Which of these 12 crystals of space group Cm has a band gap of 0.28 eV, within 0.03 eV? We calculate the band gap for one candidate at a time, using HSE06@PBE in GPAW 26.7.0. A different method, r2SCAN+D3(BJ), was used earlier to relax the crystal structures. We already have the mean atomic mass for all candidates, as listed here:

```
candidate,mean atomic mass (u)
W4TeSe6S,114.07
In4Te2SeS,103.19
In4Se3S,91.03
GaIn5Se4S2,85.32
Sb4Te2Se3S,101.12
AlB4As2N3,26.21
SnSeS,76.58
W5Se4S6,95.16
GeSnBi4Te8,146.29
GeSn2Se5S,81.89
Ga2InSe3,81.86
Mo4Se7S,80.72
```

To choose well, we use what earlier results show for crystals of space group Cm, namely that a higher mean atomic mass mostly comes with a smaller band gap. Our first candidate, Ga2InSe3, gives 1.32 eV. To bring the value down, we go to a crystal with a higher mean atomic mass: GeSnBi4Te8, at 146.29 u. This gives 0.27 eV. So this is the crystal we were looking for, and the search stops here after two runs.